At which biaxial strain in the (10-10) plane does the band gap of GaInO3 (R32) reach 3.017 eV, within 0.006 eV? Calculations with HSE06@PBE in GPAW 26.7.0 answer this. Structures were relaxed beforehand with PBE. We can run at -2.25, -1.5, -0.75 and 0 % and at no other setting.

At -1.5 %, the starting value is 2.981 eV.
Since the value is too low and one run leaves the direction open, we test -2.25 % and get 3.017 eV.
The target, 3.017 eV, is met within tolerance, and the search ends.